The biaxial strain in the (010) plane at which the mean nearest-neighbour distance of PdGe (Pnma) reaches 2.5110 Å, within 0.0010 Å, is sought. It is determined by calculations with PET-MAD-S 1.6 in UPET. Runs are limited to the following settings: -2, -1, 0, +1 and +2 %.

Starting at -1 %, the calculation yields 2.4885 Å. The current value being too low, the next setting is taken on the side indicated by the fact that stretching a crystal usually moves its atoms apart. At +1 %, 2.5031 Å is found. A linear estimate from the last two results places the target near +2.1 %. The closest setting available is +2 %, which yields 2.5114 Å. The result agrees with the target, 2.5110 Å, to within the tolerance. The search is therefore stopped.

The following table lists every run mentioned in the preceding text, in the sequence in which the runs were made.

| strain (%) | mean nearest-neighbour distance (Å) |
|---|---|
| -1 | 2.4885 |
| 1 | 2.5031 |
| 2 | 2.5114 |